One at a time, 9 films that contain bromine are calculated with PBE in GPAW until one has an ionisation energy of 5.67 eV, within 0.04 eV.

The band gap of the candidates, taken from earlier calculations, is listed below.

```
candidate        crystal structure    film  band gap (eV)
CsPbBr3(010)                  Pnma   7.0 Å          3.110
Mg2PBr(11-20)                  R3m  12.7 Å          1.010
K2BrCl(11-20)                 R-3m   6.9 Å          3.772
Na3BrCl2(11-20)              P-6m2   6.0 Å          3.997
LiAg3Br4(010)                 C2/m  10.2 Å          1.306
CuAgBr2(11-20)                 R3m   8.4 Å          0.991
Cs2BrCl(010)                  C2/m  12.8 Å          3.813
K5Br2Cl3(100)                 C2/m  13.3 Å          3.772
Hg2PBr(11-20)                  R3m   8.7 Å          1.320
```

The choice is guided by earlier results for films that contain bromine: where the band gap is larger, the ionisation energy is mostly higher as well.

First comes Mg2PBr(11-20), which gives 5.10 eV. The value is too low, so CsPbBr3(010) is tried next for its larger band gap of 3.110 eV. It gives 6.24 eV. The value is too high, so Hg2PBr(11-20) is tried next for its smaller band gap of 1.320 eV. It gives 5.41 eV. After three runs, the search ends without a match. The band gap sought lies between 1.320 eV and 3.110 eV, and none of the remaining candidates has a value there. The nearest was Hg2PBr(11-20)'s, at 5.41 eV.